We search 11 crystals of four elements for one with an effective hole mass of 1.482 mₑ to within 0.040 mₑ, computing each candidate in turn with r2SCAN in VASP 6.6.1. All structures had been relaxed with PBEsol prior to these calculations. Below, each candidate is given with its minimum direct gap from prior calculations.

```
candidate               minimum direct gap (eV)
Al2GaIn2N5 (R3m)                          1.136
TiSnPb2O6 (R3m)                           3.131
Sc2GaInO6 (R3)                            4.147
TiSiPb2O6 (Fm-3m)                         2.072
LiTl2BiCl6 (P4/mmm)                       1.908
YScGaN3 (Cm)                              2.170
Na2ScInF6 (Fm-3m)                         2.652
ScAlInN3 (P3m1)                           1.701
Mg2SiSnO6 (R3)                            4.360
Cs2TiCu2Se4 (P4_2/mcm)                    1.820
Ca2TiSnO6 (Amm2)                          3.981
```

The choice of the next candidate follows a trend seen in earlier results for crystals of four elements: a larger minimum direct gap mostly accompanies a larger effective hole mass. For YScGaN3, the first candidate, the effective hole mass comes out as 0.510 mₑ. To raise the result, the search moves to a larger minimum direct gap with Ca2TiSnO6 (3.981 eV), which gives 1.481 mₑ. This is the crystal sought, and the search ends after two runs.